### Finding the pressure at which Al2CoNi (P4/mmm) has the desired maximum zone-centre phonon frequency without LO shift

The task is to find the pressure that gives Al2CoNi (P4/mmm) a maximum zone-centre phonon frequency without LO shift of 380 cm⁻¹ within 1 cm⁻¹. Each run is an EAM calculation in LAMMPS. Runs are restricted to the following settings: 0, 1.5, 3, 4.5 and 6 GPa.

I started at 0 GPa, which gives 363 cm⁻¹. The first result, taken at the outermost setting, was under the target. The search can only move one way from there, so 1.5 GPa followed, giving 368 cm⁻¹. Linearly, the last two runs point to about 5.1 GPa. The nearest setting is 4.5 GPa, and the calculation there gives 380 cm⁻¹. That meets the target within the tolerance, and the search ends there.